## The density of Ga2S3 (R-3m) as a function of pressure

The question is which pressure gives Ga2S3 (R-3m) a density of 4.510 g/cm³, within 0.020 g/cm³. Runs at several settings with r2SCAN+D3(BJ) in the unnamed plane-wave code answer it. For reference, the available settings are 0, 1.5, 3, 4.5 and 6 GPa, and no others.

We begin at 0 GPa, which gives 4.167 g/cm³.

The current value is too low. From physics, pressure raises the density, so the search steps to 1.5 GPa. This gives 4.312 g/cm³.

A linear estimate from the last two runs puts the target near 3.5 GPa. The closest setting that can be used is 3 GPa, and it gives 4.424 g/cm³.

The last two points define a straight line that meets the target at about 4.2 GPa. At 4.5 GPa, the closest available setting, the value is 4.519 g/cm³.

The value is now close enough to 4.510 g/cm³, and the search ends after four runs.